The aim is an effective hole mass of 1.7 mₑ (within 0.1 mₑ) among 14 crystals of four elements. WC calculations in SIESTA treat one candidate at a time.

From earlier calculations, the band gap of every candidate is already known and is given in the following table.

```json
[
  {"candidate": "Mg3Zn3Cd2O8 (Cm)", "band gap (eV)": 0.62},
  {"candidate": "CaMgNCl (I-4m2)", "band gap (eV)": 1.36},
  {"candidate": "Zr2HfTiO8 (Cm)", "band gap (eV)": 2.84},
  {"candidate": "Ti2SiGeO8 (Immm)", "band gap (eV)": 1.06},
  {"candidate": "Mg2Zn2Te3Se (Pmm2)", "band gap (eV)": 1.38},
  {"candidate": "Li2HgSiSe4 (I-42m)", "band gap (eV)": 1.36},
  {"candidate": "Al5Sb3AsP (Cm)", "band gap (eV)": 0.78},
  {"candidate": "Sc4AlIn3N8 (Cm)", "band gap (eV)": 1.00},
  {"candidate": "Zn3HgSe2S2 (Amm2)", "band gap (eV)": 0.82},
  {"candidate": "GeSnTeSe (R3m)", "band gap (eV)": 0.31},
  {"candidate": "Zn3CdSeS3 (P3m1)", "band gap (eV)": 0.81},
  {"candidate": "Al2GaInO6 (R3)", "band gap (eV)": 3.00},
  {"candidate": "Zn2SiSnN4 (Pc)", "band gap (eV)": 1.35},
  {"candidate": "Zr2HfPb3O9 (Pm)", "band gap (eV)": 2.52}
]
```

Earlier results for crystals of four elements indicate that those with a larger band gap mostly have a larger effective hole mass, which is used to guide the search.

Starting with Zr2HfPb3O9 yields 0.6 mₑ.

Next is Al2GaInO6, whose band gap of 3.00 eV is larger. Its result is 1.7 mₑ.

The result matches the target of 1.7 mₑ, so this crystal is the one sought.